For Ti2AlGaO6 (R3), we look for the biaxial strain in the (0001) plane at which the volume per atom comes to 10.064 Å³, allowing 0.030 Å³ either way. We use PBEsol in VASP for each calculation. Only the settings -1.5, 0, +1.5 and +3 % can be used for the runs, so we have to pick from this list.

Our first run is at +3 %. It gives 10.165 Å³. Our result is too high, so we need to move the setting. We know that stretching a crystal usually gives it more volume. That points us to 0 %, which gives 9.844 Å³. A straight line through the last two runs reaches the target at about +2.1 %. The nearest setting available is +1.5 %, and it gives 10.000 Å³. Between +1.5 % and +3 % there are no other settings to try, and the target of 10.064 Å³ falls between their results. Neither result is within the tolerance, though. The best we have is +1.5 %, at 10.000 Å³. A straight-line estimate puts the target at about +2.1 %.